On the strain along [11-20] under uniaxial stress at which BN (wurtzite) attains a set minimum direct gap

Sought: the strain along [11-20] under uniaxial stress at which the minimum direct gap of BN (wurtzite) reaches 7.935 eV, within 0.020 eV. This is answered by calculations with PBE+D3 in CP2K. Calculations are possible at -3, -2, -1 and 0 % and at no other setting.

The first run is made at 0 %. Result: 8.238 eV. The result from the first run, made at one end of the settings, is too high. The search is thus confined to one side, and -1 % follows. The value obtained is 8.212 eV.

Not far enough yet. Continuing in the same direction, the run at -2 % gives 8.096 eV. A linear estimate from the last two runs puts the target near -3.4 %. The closest setting available is -3 %, which gives 7.936 eV. The target of 7.935 eV is met within the tolerance. The search is complete after four runs.